The question was which of 11 crystals of space group Imm2 had a bulk modulus of 70 GPa, within 6 GPa. The bulk modulus was calculated for one candidate at a time with MACE-MPA-0 in MACE 0.3.16. Values of the volume per atom for all candidates came from earlier calculations and are shown below.

```
candidate	volume per atom (Å³)
Co3PdRuSi10	13.99
Nb2V2CN3	10.11
CaAl2Ga2	20.33
CoNi2Cu4	11.50
AlGa6Sb7	29.83
Ga5P3N2	16.82
TiNbMo2	16.39
VMoP2	13.55
AlGa4As4P	22.99
MgZn6O7	12.39
NiCuRu	12.34
```

In selecting candidates, I relied on the trend found earlier for crystals of space group Imm2: those with a larger volume per atom mostly showed a lower bulk modulus.

The search began with Nb2V2CN3, which gave 309 GPa. The result was too high. A candidate with a larger volume per atom was therefore chosen, AlGa4As4P at 22.99 Å³, and it gave 73 GPa. It was thus the crystal the search had aimed at, and no further candidates were examined.